### Search for a specific formation energy among crystals that contain tungsten

The question is which of 14 crystals that contain tungsten has a formation energy of -2.25 eV/atom, within 0.09 eV/atom. The formation energy was calculated for one candidate at a time, with r2SCAN+rVV10 in VASP 6.6.1.

The mean atomic mass is already known for all candidates:

| candidate | mean atomic mass (u) |
|---|---|
| ReWTe4 (P-3m1) | 146.74 |
| ZrWTeSe3 (P-3m1) | 106.60 |
| WGeO4 (P2/c) | 53.41 |
| WSnTe4 (P3m1) | 135.49 |
| TaWMo2Se8 (P-6m2) | 99.04 |
| NbWS4 (C2/m) | 67.50 |
| WO3 (P4/ncc) | 57.96 |
| WMoTeSe3 (P3m1) | 107.38 |
| WTeSe (Pm) | 130.14 |
| WMoSeS3 (Pm) | 75.82 |
| TiWC (R3m) | 81.24 |
| WSn3Te7S (Pm) | 122.10 |
| AgW2 (Fmmm) | 158.52 |
| NiW2 (fluorite) | 142.12 |

Among crystals that contain tungsten, a higher mean atomic mass has generally gone together with a higher formation energy in earlier results. The selection here is guided accordingly.

The first candidate is WMoTeSe3, with a calculated formation energy of -0.54 eV/atom. Since the result is above the target, I chose a crystal with a lower mean atomic mass, namely WO3 (57.96 u), which gave -2.28 eV/atom. The result agrees with -2.25 eV/atom, which identifies this crystal as the one sought.